# The elastic constant C11 as a selection criterion for crystals of space group P4/mmm

The task is to find, among 12 crystals of space group P4/mmm, one with an elastic constant C11 of 248.7 GPa ± 10.0 GPa. Candidates are calculated one after another with r2SCAN in GPAW. The table below summarises the volume per atom for each candidate, taken from earlier calculations.

| candidate | volume per atom (Å³) |
|---|---|
| K2IBr | 40.61 |
| HfTaC2 | 11.77 |
| GeSnSe2 | 24.72 |
| HfTaSi2 | 17.95 |
| TiAl | 16.05 |
| Li2IBr | 24.30 |
| MnGa2 | 16.30 |
| NbCoRu2 | 13.68 |
| HfTaB2 | 12.96 |
| TaAl | 16.63 |
| MnAl2 | 16.35 |
| MnIn2 | 22.48 |

A guide for the search comes from earlier results for crystals of space group P4/mmm. Within this group, a larger volume per atom mostly goes with a lower elastic constant C11.

Candidate 1 is HfTaB2, giving 383.1 GPa. Because the last result exceeds the target, MnIn2 is taken next for its larger volume per atom of 22.48 Å³. Its result is 107.0 GPa. Joining the last two results by a straight line gives a volume per atom of roughly 17.59 Å³ for the target. The nearest candidate left is HfTaSi2 (17.95 Å³), and it gives 228.5 GPa. The straight line through the two latest results reaches the target at a volume per atom near 17.20 Å³, so TaAl, at 16.63 Å³ the nearest remaining choice, is calculated next. It gives 366.4 GPa. The search is concluded at this step. Given the rule that guided it and the values obtained, the volume per atom sought lies between 16.63 Å³ and 17.95 Å³. Among the candidates that have not been tried, there is none in this range. For comparison, the closest result was that of HfTaSi2, at 228.5 GPa, after four runs in total.